Among 11 crystals that contain molybdenum, we looked for a crystal with a formation energy of -0.4152 eV/atom, within 0.0200 eV/atom. Each candidate was calculated separately with WC in GPAW.

The volume per atom of each candidate was already known from earlier calculations and is listed below.

\begin{tabular}{lr}
\hline
candidate & volume per atom (Å³) \\
\hline
NbMoC2 (P4/mmm) & 10.60 \\
TiMoSi2 (P-6m2) & 14.65 \\
Mo3Si (Pm-3n) & 14.45 \\
ZrMoC2 (P4/mmm) & 11.30 \\
Al5Mo (R32) & 15.25 \\
OsMo3 (Pm-3n) & 15.15 \\
TiMo (Cmmm) & 15.47 \\
Al5Mo (P6\_322) & 15.23 \\
TiRu2Mo (P4/mmm) & 14.34 \\
TiMoGe4 (P4/mmm) & 15.29 \\
TiAlMo (half-Heusler) & 18.45 \\
\hline
\end{tabular}

The choice of the next candidate followed earlier results for crystals that contain molybdenum, in which a larger volume per atom was mostly accompanied by a higher formation energy. The calculation for the first candidate, TiAlMo, gave 0.5577 eV/atom. With the result too high, we chose ZrMoC2, whose volume per atom of 11.30 Å³ was smaller. Its calculation gave -0.4128 eV/atom. With this result close enough to -0.4152 eV/atom, the search among the crystals was complete.